The question is which of 10 crystals that contain nickel has a mean nearest-neighbour distance of 2.616 Å, within 0.020 Å. Candidates were calculated one after another with SevenNet-l3i5 using SevenNet 0.13.0. The candidates are listed below together with their known mean atomic mass.

| candidate | structure | mean atomic mass (u) |
|---|---|---|
| Fe2CoNi3B6 | Amm2 | 34 |
| Fe3NiP4 | Pm | 44 |
| Ni3AuSn2 | P6/mmm | 102 |
| ScNi5 | P6/mmm | 56 |
| Mn2Ni5Pt | P4/mmm | 75 |
| Mn3Ni3Ge2 | R-3m | 61 |
| Ni2PdSi3 | P4mm | 51 |
| FeCo2Ni | P-6m2 | 58 |
| Al2NiRh | P4/mmm | 54 |
| Sr2NiCuP2 | P-6m2 | 60 |

Among crystals that contain nickel, a higher mean atomic mass has been found in earlier results to go mostly with a larger mean nearest-neighbour distance, and the choice of candidates was guided accordingly.

The first candidate is Fe2CoNi3B6, whose mean nearest-neighbour distance was calculated as 1.948 Å. Too low a result led to the choice of a crystal with a higher mean atomic mass, namely Ni3AuSn2 (102 u), which yielded 2.627 Å. This crystal was therefore identified as the one sought, after two runs.